At which biaxial strain in the (0001) plane does the Fermi velocity of FePd (R-3m) reach 4.534 ×10⁵ m/s, within 0.030 ×10⁵ m/s? We answer this with PBEsol calculations in VASP. Calculations can be done at -3, -2, -1 and 0 % only.

The first run, at 0 %, gives 3.896 ×10⁵ m/s. The search started at an end of the range. That result is too low. The remaining settings all lie on one side. We run −2 % next and obtain 4.298 ×10⁵ m/s.

A linear estimate from the last two runs puts the target near −3.2 %. We run at −3 %, the closest setting, and get 4.539 ×10⁵ m/s. This lies within the tolerance. The search stops here, after three runs.